# Screening crystals that contain titanium for a target density of states near the Fermi level

Which of 13 crystals that contain titanium has a density of states near the Fermi level of 1.24 states/eV per atom, within 0.04 states/eV per atom? I calculate the density of states near the Fermi level with PBEsol in VASP 6.6.1, one candidate at a time.

The mean nearest-neighbour distance of each candidate is known from earlier calculations and is listed below.

| candidate | mean nearest-neighbour distance (Å) |
|---|---|
| ZrTiNb2N4 (R3m) | 2.1740 |
| TiAl2CoNi2 (Amm2) | 2.4588 |
| ZrTiC2 (Pmmn) | 2.1753 |
| Ti3VS6 (R-3) | 2.3855 |
| Ti3Ta2WSi2 (Pm) | 2.6081 |
| HfTiSi2 (Pmc2_1) | 2.5173 |
| Ti4VN5 (Immm) | 2.0802 |
| HfTiCr2N4 (P2/m) | 2.0842 |
| NaLaTi2Se6 (P4/mmm) | 2.6527 |
| TiNi (P4/mmm) | 2.5700 |
| TiAlNiIr (P4mm) | 2.5502 |
| TiMo (Cmme) | 2.6492 |
| Ti3VSi2Ge2 (Pm) | 2.4861 |

I choose the next candidate using a trend seen earlier for crystals that contain titanium: where the mean nearest-neighbour distance is larger, the density of states near the Fermi level is mostly higher as well.

My first run is for TiMo, and the result is 1.39 states/eV per atom. That is too high, so I take a crystal with a smaller mean nearest-neighbour distance next: TiAlNiIr, whose mean nearest-neighbour distance is 2.5502 Å. It gives 0.82 states/eV per atom. From the last two results, a linear estimate puts the target at a mean nearest-neighbour distance of about 2.6231 Å. Among the remaining crystals, Ti3Ta2WSi2 is closest with 2.6081 Å. It gives 1.22 states/eV per atom. This crystal meets the target, and I end the search.